### The lattice parameter a of ZnO (rock salt) as a function of share of Zn replaced by Mg

At which share of Zn replaced by Mg does ZnO (rock salt) reach a lattice parameter a of 4.2658 Å, within 0.0030 Å? We answer this with PBEsol calculations in Quantum ESPRESSO. Runs can only be done at 0, 25, 50, 75 and 100 %.

Starting at 25 %, the calculation yields 4.2534 Å.
This lies below the target. A second run at 50 % sets the direction and gives 4.2420 Å.
Wrong direction. We switch to 0 % on the other side and get 4.2645 Å.
This lies within the tolerance of the target, so the search ends after three runs.